## Target maximum zone-centre phonon frequency without LO shift within crystals of space group Cm

The task is to find, among 11 crystals of space group Cm, one whose maximum zone-centre phonon frequency without LO shift is 235.06 cm⁻¹ within 30.00 cm⁻¹. Calculations use MACE-MPA-0+D3(BJ) in MACE, one crystal at a time. Candidates and their mean nearest-neighbour distance, known from earlier calculations:

```
candidate   mean nearest-neighbour distance (Å)
ScAlGa2O6                                  1.91
Mo4Te2SeS5                                 2.47
In3BiTe5Se                                 2.91
GaInAsN                                    2.14
W3Se2S4                                    2.43
BeSnS2                                     2.20
LaY2AlO6                                   2.08
InBi4SbTe9                                 3.05
In2SiGeO7                                  1.77
LuAlGa2O6                                  1.87
Al6Se5S                                    2.41
```

Earlier results for crystals of space group Cm show that those with a larger mean nearest-neighbour distance mostly have a lower maximum zone-centre phonon frequency without LO shift. This guides the choice here.

Calculated first, Al6Se5S has a maximum zone-centre phonon frequency without LO shift of 435.09 cm⁻¹.

The result exceeds the target, so the search moves to a larger mean nearest-neighbour distance: Mo4Te2SeS5 (2.47 Å) yields 421.13 cm⁻¹.

That is too high, so a crystal with a larger mean nearest-neighbour distance is next: In3BiTe5Se, at 2.91 Å. It gives 143.80 cm⁻¹.

Outcome: no match. The results and the search rule set a window for mean nearest-neighbour distance from 2.47 Å to 2.91 Å. No untried candidate lies in the window. The closest result was 143.80 cm⁻¹, for In3BiTe5Se.